### Crystals of space group R-3m: search for a given minimum direct gap

We searched 8 crystals of space group R-3m for one with a minimum direct gap of 6.3 eV (within 0.2 eV). Candidates were calculated one after another with r2SCAN in VASP. We did not relax the structures again. They had been relaxed earlier with PBE+D3(BJ). The table below gives the known mean atomic mass of each candidate.

| candidate | mean atomic mass (u) |
|---|---|
| Bi2Te2S | 141.04 |
| Sc2Te3 | 94.54 |
| ZrNCl | 46.89 |
| Bi2TeSe2 | 140.70 |
| Bi2Te3 | 160.15 |
| ZnCl2 | 45.43 |
| MgCl2 | 31.74 |
| Sb2S3 | 67.94 |

Among crystals of space group R-3m, a higher mean atomic mass had mostly gone with a smaller minimum direct gap in earlier results, and we chose candidates accordingly.

A first calculation for Sb2S3 gave 0.4 eV. This was too low, so a crystal with a lower mean atomic mass came next: MgCl2, whose mean atomic mass is 31.74 u. It gave 6.4 eV. This was the crystal we were looking for, so the search ended after two runs.